# Screening crystals that contain antimony for a chosen minimum direct gap

Which of these 11 crystals that contain antimony has a minimum direct gap of 0.469 eV? We accept anything within 0.080 eV and check candidates one by one with PBEsol calculations in Quantum ESPRESSO. For every candidate we already know the mean atomic mass, listed below.

```
candidate,mean atomic mass (u)
Rb2CuSbCl6 (P-3m1),56.89
Al2Ga3Sb4As (Imm2),82.51
SbS2 (C2/c),61.96
InBSbP (P3m1),69.59
K3SbO3 (I-43m),41.01
SbAsO4 (I4_1/a),43.45
Mg4Sb2O (I4/mmm),50.96
NbFeSb (half-Heusler),90.17
NaSbN2 (R-3m),43.19
Al3Sb2As (Imm2),66.56
K2CuSbCl6 (Fm-3m),47.62
```

For crystals that contain antimony, earlier results suggest that a higher mean atomic mass mostly goes with a smaller minimum direct gap. That tells us which candidate to try. Our first choice is Al3Sb2As, and we get 1.079 eV. The result exceeds the target, so a higher mean atomic mass is needed. InBSbP has 69.59 u and gives 0.486 eV. So this crystal is the one we wanted, and we are done.